Which of 13 crystals that contain potassium has a band gap of 3.05 eV, within a tolerance of 0.30 eV? To answer this, the band gap is computed for each candidate in turn with LDA in SIESTA 5.4.2. The mean atomic mass of each candidate is already known and is listed in the following table.

| candidate | structure | mean atomic mass (u) |
|---|---|---|
| KBaZrNbO6 | F-43m | 45.7 |
| KGaSO | Pmm2 | 39.2 |
| KYF4 | R-3m | 34.0 |
| KNb2BiO6 | I-42m | 53.0 |
| KNbSe3 | cubic perovskite | 73.8 |
| K2InAgCl6 | Fm-3m | 51.4 |
| K8Si3SnO12 | Pm | 29.5 |
| KMgF3 | cubic perovskite | 24.1 |
| K4Mg4Sb3As | I4mm | 57.8 |
| KIn2Cl3 | Immm | 62.5 |
| K2ZnHgAs2 | P-6m2 | 82.3 |
| KGaGeO4 | P6_3 | 35.1 |
| K3LiNb4O12 | R3m | 34.4 |

The choice of candidates rests on earlier findings for crystals that contain potassium, according to which their mean atomic masses and band gaps mostly vary in opposite directions. The search begins with KGaSO, for which the calculation gives 0.00 eV. The value lies below the target. The next candidate is therefore KMgF3, with a lower mean atomic mass of 24.1 u, and its calculation yields 7.37 eV. A linear estimate based on the last two calculations gives a mean atomic mass of approximately 33.0 u. The search continues with KYF4, whose mean atomic mass of 34.0 u is the nearest available, and obtains 7.26 eV. Since the value exceeds the target, the search turns to a crystal with a higher mean atomic mass, namely KGaGeO4 (35.1 u). The result is 3.11 eV. This crystal thus satisfies the condition of the search, which ends here.